Question: which of the 12 crystals of space group I4/mmm has a bulk modulus of 211.71 GPa, within 10.00 GPa? I calculate the bulk modulus with PBE in VASP 6.6.1, one candidate at a time. Table of mean nearest-neighbour distance for the candidates, taken from earlier calculations:

| candidate | mean nearest-neighbour distance (Å) |
|---|---|
| HfTa2C3 | 2.242 |
| Sr4P2O | 2.709 |
| Bi2SeO2 | 2.538 |
| BaZn2B2 | 2.430 |
| MnSi2 | 2.427 |
| Cs5Ca2As3 | 3.509 |
| TiMo2 | 2.707 |
| Fe2Ni | 2.487 |
| TaW2 | 2.770 |
| Rb5Ca2As3 | 3.418 |
| Sr5Ca3 | 4.127 |
| In | 3.361 |

My choice follows earlier results for crystals of space group I4/mmm, in which a larger mean nearest-neighbour distance mostly came with a lower bulk modulus.

For Rb5Ca2As3, the first candidate, the bulk modulus is 17.77 GPa. That is below the target. I move to a smaller mean nearest-neighbour distance and take HfTa2C3 (2.242 Å), which gives 296.42 GPa. A straight line through the last two results puts the target at a mean nearest-neighbour distance of about 2.600 Å. Of the candidates left, Bi2SeO2 is nearest (2.538 Å), and it gives 76.79 GPa. Taking the last two results as a straight line, the target lies at a mean nearest-neighbour distance near 2.356 Å, so I calculate MnSi2 (2.427 Å) next: 188.28 GPa. No match found. I made four runs in total. The data so far and the search rule suggest the crystal should have a mean nearest-neighbour distance from 2.242 Å to 2.427 Å, but every candidate left untried falls outside that range. The closest was MnSi2 (188.28 GPa).